I have 15 crystals of space group I4/mmm that contain aluminium to choose from, and I want one with a density of 5.943 g/cm³ within 0.200 g/cm³. I compute the density for one candidate at a time, with PBEsol in Quantum ESPRESSO 7.5. For every candidate I already have the mean atomic mass, given in this table.

| candidate | mean atomic mass (u) |
|---|---|
| Al3W2 | 90 |
| TiAl4Co6Mo | 50 |
| Cr2Al | 44 |
| AlMo2 | 73 |
| TaNbAl2Pb4O12 | 67 |
| Al3Cu4 | 48 |
| Al3Cu | 36 |
| Sc2AlN3 | 26 |
| Mn3Al | 48 |
| BaAl2Si2 | 49 |
| VAl3 | 33 |
| TiNbAl2 | 49 |
| Ti4AlCu3 | 51 |
| HfAlPd2 | 105 |
| Ti3Al4 | 36 |

Among crystals of space group I4/mmm that contain aluminium, earlier results show that a higher mean atomic mass mostly goes with a higher density. I let this guide which candidate to try.

Starting with AlMo2, I get 7.989 g/cm³ for the density.

Above target, so the next candidate is Ti4AlCu3, with a lower mean atomic mass of 51 u. It gives 5.998 g/cm³.

With this result, I have found the crystal I was looking for, after two runs.